### Finding a crystal with a given Young's modulus among crystals that contain sodium

Which of 12 crystals that contain sodium has a Young's modulus of 31.39 GPa, within 1.00 GPa? We calculate the Young's modulus for one candidate at a time, with WC in SIESTA. We already know the volume per atom of every candidate from earlier calculations. Here they are.

| candidate | structure | volume per atom (Å³) |
|---|---|---|
| NaLiCu2Se2 | P4mm | 17.579 |
| NaGe2 | CdI2 type | 23.758 |
| KNa2Cl3 | Immm | 25.310 |
| KNa3O2 | Pn-3m | 16.416 |
| Na4HgAs2 | R-3m | 27.866 |
| NaH | rock salt | 13.920 |
| NaYS2 | R-3m | 22.287 |
| Na3SI | Pm-3m | 29.504 |
| NaSbSe2 | R-3m | 25.848 |
| Na4HgSb2 | R-3m | 33.040 |
| Na2ZnHgH6 | Fm-3m | 10.924 |
| Na3BrCl2 | Immm | 23.791 |

For crystals that contain sodium, earlier results link the two properties: when the volume per atom is larger, the Young's modulus is mostly lower. We choose candidates with this in mind.

1. First we calculate Na2ZnHgH6. We get 52.32 GPa.
2. Too high. NaYS2 has a larger volume per atom, 22.287 Å³. Its result is 78.46 GPa.
3. NaYS2 breaks the rule of thumb. Its result moves away from the target. The volume per atom alone does not decide. We continue. We need a lower value, so we move to a larger volume per atom. Na4HgSb2 has 33.040 Å³ and gives 22.88 GPa.
4. A straight line through the last two results puts the target at a volume per atom of about 31.394 Å³. Na3SI comes nearest among those left, with 29.504 Å³. It gives 30.94 GPa.

This crystal meets the target. No further calculation is needed.